The question is at which biaxial strain in the (111) plane the mean nearest-neighbour distance of CaO (rock salt) reaches 2.4123 Å, within 0.0020 Å. This is answered by calculations with SevenNet-l3i5 in SevenNet. It should be kept in mind that calculations are possible at -1.6, -0.8, 0, +0.8 and +1.6 % and at no other settings.

The initial run was done at 0 % and yields 2.4211 Å. The value so far is too high. Since stretching a crystal usually moves its atoms apart, the next run uses −0.8 %, which gives 2.4120 Å. The target of 2.4123 Å is thus met within tolerance, and the search stops here. An interpolation between the calculated points places exactly 2.4123 Å at roughly −0.774 %.